At which thickness of a film with (111) faces does the mean nearest-neighbour distance of Cu3Pt (Cu3Au type) reach 2.5795 Å, to within 0.0020 Å? Calculations with PET-MAD-S 1.6 in UPET can answer that. The search is confined to 4.3, 6.5, 8.6 and 10.8 Å, as these are the only settings at which runs can be made.

A first calculation is made at 4.3 Å. It returns 2.5472 Å. With the first run at a limit of the range and its value too low, the remaining candidates all lie on one side. Trying 6.5 Å next gives 2.5656 Å. Closer, but not close enough. Pushing on to 8.6 Å gives 2.5727 Å. The direction was right but the distance was not, so 10.8 Å comes next, with a result of 2.5787 Å. That is within the tolerance, so the search ends after four runs.